The task is to pick, from 10 films that contain indium, one with a work function of 3.84 eV, allowing 0.03 eV either way. The work function of each candidate is calculated with PBEsol in VASP, one at a time. Before starting, it helps to look at the mean nearest-neighbour distance of the candidates, which earlier calculations have already provided.

| candidate | crystal structure | film | mean nearest-neighbour distance (Å) |
|---|---|---|---|
| InAg6Sn(111) | – | 10 Å, Sn at the surface | 2.90 |
| LaInCd2(111) | – | 8 Å, Cd at the surface | 3.16 |
| InRh(110) | CsCl type | 6.8 Å | 2.71 |
| Mg2Sc9In(111) | – | 8 Å, Mg at the surface | 3.13 |
| Rb3In2AuS3(100) | – | 10 Å, In at the surface | 2.81 |
| Al2InSb3(010) | Imm2 | 6.7 Å | 2.70 |
| InP(001) | rock salt | 16.4 Å | 2.70 |
| InBi(100) | P4/nmm | 14.7 Å | 3.08 |
| ZnIn2(101) | I4/mcm | 8.4 Å | 2.80 |
| InAlSb2(010) | Cm | 5.6 Å | 2.89 |

For films that contain indium, earlier results show that the mean nearest-neighbour distance and the work function mostly move in opposite directions, so that a larger mean nearest-neighbour distance goes with a smaller work function. We used this trend to pick the next candidate.

1. We start with InP(001). Its work function is 4.67 eV.
2. That lies above the target, so we move to InAg6Sn(111), which has a larger mean nearest-neighbour distance of 2.90 Å. The calculation gives 4.46 eV.
3. That is too high. The next candidate should have a larger mean nearest-neighbour distance, so we choose Mg2Sc9In(111), with 3.13 Å, and obtain 3.82 eV.

This crystal fulfils the target of 3.84 eV. It is the one we were looking for, found after three runs.